The band gap of crystals that contain bismuth: a search for a set value

The task is to find a crystal with a band gap of 0.815 eV, within 0.050 eV. There are 12 crystals that contain bismuth to choose from. We calculate them one by one with PBEsol in Quantum ESPRESSO.

Earlier calculations give the mean nearest-neighbour distance of each candidate. The table below lists them.

| candidate | structure | mean nearest-neighbour distance (Å) |
|---|---|---|
| K2NbBiO6 | Fm-3m | 2.17 |
| AgPtRhBi | F-43m | 2.83 |
| KHf2BiO6 | Fm-3m | 2.21 |
| LiCr4BiO8 | I-4m2 | 2.01 |
| BiCl3 | ReO3 type | 2.69 |
| TlBi | R-3m | 3.47 |
| HfCoBi | half-Heusler | 2.65 |
| Y3BiCl12 | Im-3m | 2.61 |
| Ca12Bi2Sb3PO3 | Fmm2 | 2.63 |
| AuBiO3 | Ama2 | 2.07 |
| LaReBiSb | I4/mmm | 2.98 |
| PtBi2 | I4/mmm | 2.96 |

For crystals that contain bismuth, earlier results link mean nearest-neighbour distance and band gap. Where the mean nearest-neighbour distance is larger, the band gap is mostly smaller. This helps us pick candidates.

We start with Y3BiCl12. The result is 3.673 eV. Too high. We need a larger mean nearest-neighbour distance, so we take TlBi (3.47 Å). It gives 0.000 eV. This lies below the target. So we move to a smaller mean nearest-neighbour distance. LaReBiSb has 2.98 Å and gives 0.000 eV. The result is too low. A crystal with a smaller mean nearest-neighbour distance should help. We choose Ca12Bi2Sb3PO3, at 2.63 Å, and get 0.846 eV. With this crystal the search is complete.